# Search over biaxial strain in the (001) plane for a target density of LaCd2Ru2B (P4/mmm)

The question was at which biaxial strain in the (001) plane the density of LaCd2Ru2B (P4/mmm) reached 8.118 g/cm³, within 0.030 g/cm³. I answered it with calculations using optB88-vdW in CP2K 2026.2. Only the settings 0, +1.5, +3 and +4.5 % were available for runs, so I could not check anything in between.

I started at 0 %, which gave 8.434 g/cm³. The result so far was too high, and stretching a crystal usually lowers its density. That pointed to +3 % as the next setting, which gave 8.171 g/cm³. The step was in the right direction but too small. Going further to +4.5 % gave 8.033 g/cm³. The search ended without a match. 8.118 g/cm³ lay between the results for the neighbouring settings +3 % and +4.5 %, yet both missed it by more than the tolerance. I reported +3 %, which gave 8.171 g/cm³, as the closest. Linear interpolation between the two put the target at roughly +3.6 %.

Below is the full list of runs, in the same order as they were made.

| strain (%) | density (g/cm³) |
|---|---|
| 0 | 8.434 |
| 3 | 8.171 |
| 4.5 | 8.033 |